We are given 14 crystals of three elements. We look for one whose minimum direct gap equals 11.49 eV to within 0.40 eV. Each candidate is calculated separately with G0W0@PBE in VASP. Before these calculations, all structures had been relaxed with r2SCAN.

For all candidates, the mean atomic mass is known in advance. The values are as follows.

| candidate | structure | mean atomic mass (u) |
|---|---|---|
| AlGa2As3 | I-4m2 | 65.2 |
| Na3VSe4 | I-43m | 54.5 |
| Ca3SiS | P3m1 | 36.1 |
| NaGeI3 | R3m | 95.3 |
| KNbO3 | R3m | 36.0 |
| CsZnCl3 | cubic perovskite | 60.9 |
| ZnCO3 | R-3c | 25.1 |
| TiZnO3 | R-3 | 32.2 |
| LiGaTe2 | I-42d | 83.0 |
| Ru4Si3Ge | R3 | 70.1 |
| GaIn3P4 | Amm2 | 67.3 |
| ZrSO | half-Heusler | 46.4 |
| CaSiF6 | Fm-3m | 22.8 |
| LiAsF6 | R-3 | 24.5 |

Earlier results for crystals of three elements show a trend. Those with a higher mean atomic mass mostly have a smaller minimum direct gap. We use this to guide the choice.

A first calculation for Ru4Si3Ge yields a minimum direct gap of 0.44 eV. We are below the target. We therefore move to a lower mean atomic mass. The candidate CaSiF6 has 22.8 u and gives 11.66 eV. The value matches the target within the tolerance. This crystal is the one sought, found after two runs.